## Tuning the volume per atom of Zr2HfPb3Se9 (P3m1) by pressure

The aim is to find the pressure that brings the volume per atom of Zr2HfPb3Se9 (P3m1) to 27.93 Å³, to within 0.10 Å³. Calculations use PBEsol in GPAW. The available settings are 0, 1, 2 and 4 GPa, and runs are limited to these.

The first run, at 0 GPa, gives 29.02 Å³. The value so far is too high. Since pressure lowers the volume per atom, the next run uses 1 GPa, which gives 28.48 Å³.

Linearly, the last two runs point to about 2.0 GPa. Running at 2 GPa, the nearest available, yields 27.99 Å³. The target of 27.93 Å³ is thus met within the tolerance after three runs.

Each of the runs just described is listed below, in the order in which it was made.

```
pressure (GPa),volume per atom (Å³)
0,29.02
1,28.48
2,27.99
```